For CaGaGeH (P3m1), we need the share of Ge replaced by Sn at which its density comes to 4.9 g/cm³ within 0.1 g/cm³. We find it with PBEsol runs in ABINIT. We can run at 0, 33.3, 66.7 and 100 % only.

A first run at 66.7 % returns 4.7 g/cm³. Since the result falls short and a single run cannot show the direction, we probe 33.3 %. The result is 4.6 g/cm³. Since the value moved away, we try 100 % instead, which yields 4.9 g/cm³. The target of 4.9 g/cm³ is thus met within the tolerance after three runs.